## Finding the biaxial strain in the (001) plane that gives GeSn (I-4m2) the wanted mean nearest-neighbour distance

The goal is a mean nearest-neighbour distance of 2.6358 Å for GeSn (I-4m2), with a tolerance of 0.0010 Å, and the setting we vary is the biaxial strain in the (001) plane. Each run is a PET-MAD-S 1.6 calculation in UPET. The set of possible runs is limited to 0, +0.8, +1.6 and +2.4 %.

So first we try 0 %. That gives 2.6274 Å. The value so far is too low. We know that stretching a crystal usually moves its atoms apart, so the next setting should lie on the side that corrects this. That points to +1.6 %, which gives 2.6430 Å. If we draw a straight line through the last two runs, it reaches the target at about +0.86 %. The nearest setting we can use is +0.8 %, and that gives 2.6351 Å. So the result falls within the tolerance, and the search is finished after three runs.